Screening crystals of space group P-3m1 for a set density

This search runs through 12 crystals of space group P-3m1, one PBE calculation in VASP at a time, until a density of 7.08 g/cm³, within 0.20 g/cm³, turns up.

The mean atomic mass of every candidate is already known, as the table below lists.

```json
[
  {"candidate": "Ge3F2", "mean atomic mass (u)": 51.18},
  {"candidate": "SiSn2", "mean atomic mass (u)": 88.50},
  {"candidate": "Li2Br3", "mean atomic mass (u)": 50.72},
  {"candidate": "InAgF2", "mean atomic mass (u)": 65.17},
  {"candidate": "Ge2Br3", "mean atomic mass (u)": 76.99},
  {"candidate": "ZnIn2O6", "mean atomic mass (u)": 43.45},
  {"candidate": "ZnCd2SeS2", "mean atomic mass (u)": 72.22},
  {"candidate": "Bi2Te5", "mean atomic mass (u)": 150.85},
  {"candidate": "Hf3SnTe8", "mean atomic mass (u)": 139.58},
  {"candidate": "Pt3I2", "mean atomic mass (u)": 167.81},
  {"candidate": "In3Se", "mean atomic mass (u)": 105.86},
  {"candidate": "W2S3", "mean atomic mass (u)": 92.77}
]
```

Earlier results for crystals of space group P-3m1 show that those with a higher mean atomic mass mostly have a higher density as well. This trend guides the choice of candidates. We begin with Hf3SnTe8, which gives 6.61 g/cm³. To raise the value, we try Bi2Te5, with a mean atomic mass of 150.85 u, which is higher. It returns 7.04 g/cm³. This is the crystal the search is after, found after two runs.